# Which biaxial strain in the (0001) plane gives SiC (P6_3mc) the wanted mean nearest-neighbour distance

The goal is the biaxial strain in the (0001) plane that brings the mean nearest-neighbour distance of SiC (P6_3mc) to 1.8711 Å, with a tolerance of 0.0020 Å. The runs use PBE in ABINIT. The available runs cover -2.4, -1.6, -0.8 and 0 % and no other settings.

We start at −0.8 % and obtain 1.8832 Å. Because stretching a crystal usually moves its atoms apart, a result that is too high points to −1.6 % as the next setting. That run gives 1.8719 Å. This value falls within the tolerance, and the search concludes.